# Targeting a prescribed lattice parameter a of HfPbSO2 (P4/mmm) via the pressure

Objective: the pressure at which HfPbSO2 (P4/mmm) has a lattice parameter a of 4.12 Å, to within 0.01 Å. Method: PET-MAD-S 1.6 as implemented in UPET. Calculations are available only at the following settings: 0, 3, 6, 9 and 12 GPa.

Starting at 12 GPa, the calculation returns 4.03 Å. It is known that pressure usually shortens the lattice parameters. As the value so far is too low, the search moves to 6 GPa, which gives 4.07 Å. Taking the last two results as linear gives about -1.5 GPa for the target. The nearest available setting is 0 GPa, with 4.12 Å. This meets the target of 4.12 Å within tolerance, and the search stops.